**Biaxial strain in the (111) plane needed to reach a target in-plane stress in MgTe2 (Pa-3)**

The task is to find the biaxial strain in the (111) plane at which MgTe2 (Pa-3) has an in-plane stress of 1.1 GPa, to within 0.1 GPa. The calculations use PBE in VASP. For this question, results exist at -1.5, -0.75, +0.75 and +1.5 % only.

At -0.75 %, the starting point, the result is -0.6 GPa. The value so far is too low. Since more stretching needs more tensile stress, the next setting to try is +1.5 %, which gives 1.1 GPa. This meets the target within the tolerance, and the search stops after two runs.